Among 10 crystals that contain magnesium, one with a formation energy of -0.64 eV/atom within 0.10 eV/atom is sought. Candidates are calculated one after another using PBEsol in the unnamed code. The mean nearest-neighbour distance of every candidate is known from earlier calculations and is given in the following table.

| candidate | mean nearest-neighbour distance (Å) |
|---|---|
| MgScZn2 (Heusler) | 2.81 |
| K2MgZnF6 (Fm-3m) | 2.17 |
| Mg5ZnO6 (Cm) | 2.01 |
| MgCdHgSe3 (P3m1) | 2.61 |
| MgZn2Te3 (Imm2) | 2.65 |
| MgRu (WC type) | 2.73 |
| YMgGe (P6_3/mmc) | 2.83 |
| MgCd3Co2O6 (P31m) | 1.99 |
| Mg2ZrTi3O10 (Cm) | 1.91 |
| Mg2SiSnN4 (I-4) | 1.88 |

Earlier results for crystals that contain magnesium show that those with a larger mean nearest-neighbour distance mostly have a higher formation energy. This trend guides the choice of candidates. The initial calculation, for MgZn2Te3, yields -0.53 eV/atom. This is too high, so a crystal with a smaller mean nearest-neighbour distance is taken next: MgCdHgSe3, whose mean nearest-neighbour distance is 2.61 Å. It gives -0.66 eV/atom. The calculation for MgCdHgSe3 gives -0.66 eV/atom, which meets the target of -0.64 eV/atom. The search required two runs.